The lattice parameter a of Ni3Sn4 (C2/m) as a function of the share of Ni replaced by Pd

At which share of Ni replaced by Pd does the lattice parameter a of Ni3Sn4 (C2/m) reach 4.1343 Å, within 0.0080 Å? We answer this with r2SCAN calculations in the unnamed code. The choice is restricted to the settings 0, 33.3, 66.7, 83.3 and 100 %, since runs are possible at these values only.

The search begins at 0 %, with a result of 4.0558 Å. Next came 66.7 %, which gave 4.1770 Å. It was chosen because the first run, made at the outermost setting, had produced a value that was too low, leaving only the settings on one side. A linear estimate through the two most recent results points to about 43 %. At 33.3 %, the nearest setting available, we get 4.1347 Å. This meets the tolerance, and the search ends here, having taken three runs in total.